### Finding a crystal with a given volume per atom among crystals that contain arsenic

There are 12 crystals that contain arsenic to choose from. The aim is a volume per atom of 16.2 Å³, within 0.6 Å³. Candidates are calculated one after the other with PW91 in VASP.

The mean atomic mass requires no new calculation. The table shows it for every candidate.

| candidate | structure | mean atomic mass (u) |
|---|---|---|
| Ni6AsP2 | P-6 | 54 |
| AlTlAsP | Pmm2 | 84 |
| Ga3InSb2As2 | P3m1 | 90 |
| AlAs | zinc blende | 51 |
| AlGa2As2N | Imm2 | 55 |
| SnAs | rock salt | 97 |
| GaInAsP | R3m | 73 |
| NiAs2 | Pa-3 | 70 |
| AlInSbAs | Pmm2 | 85 |
| GaAs | NiAs type | 72 |
| AlB2As3 | I-4m2 | 46 |
| BAs | zinc blende | 43 |

We draw on earlier results for crystals that contain arsenic. In these, a higher mean atomic mass usually comes with a larger volume per atom. The search is guided accordingly. First, Ga3InSb2As2 is calculated. Its volume per atom is 28.4 Å³. The result lies above the target. We therefore turn to a crystal with a lower mean atomic mass: Ni6AsP2, at 54 u. Its value is 11.7 Å³. A straight line through the last two results puts the target at a mean atomic mass of about 64 u. Of the remaining candidates, NiAs2 comes nearest, at 70 u. It gives 16.3 Å³. With this result the target is met. The search ends here.